Among 12 crystals of space group I4/mmm, the aim is to find one with an effective hole mass of 1.20 mₑ, within 0.04 mₑ, calculating one candidate at a time with r2SCAN in the unnamed plane-wave code.

Values of the minimum direct gap, known from earlier calculations, are collected below for all candidates.

\begin{tabular}{lr}
\hline
candidate & minimum direct gap (eV) \\
\hline
Li5BrCl4 & 6.8 \\
SrCu2S2 & 1.4 \\
Sr3Al2O6 & 2.8 \\
Th2SeN2 & 2.3 \\
Mg3Zn2O5 & 3.9 \\
Sr3Hf2O7 & 4.4 \\
Na4MgTe2Cl2 & 2.0 \\
Li2La2Si3O10 & 4.3 \\
Sr2SiO4 & 5.2 \\
Sc3In2N5 & 1.0 \\
CaS2 & 1.8 \\
YSc2AlN4 & 0.8 \\
\hline
\end{tabular}

The choice of the next candidate draws on earlier results for crystals of space group I4/mmm: there, a larger minimum direct gap mostly accompanies a larger effective hole mass.

A first calculation for Na4MgTe2Cl2 yields 0.55 mₑ. Next comes Sr2SiO4, chosen for its larger minimum direct gap of 5.2 eV because the last result was too low, and it yields 1.20 mₑ. Here the tolerance is met, and this crystal is the one that was looked for.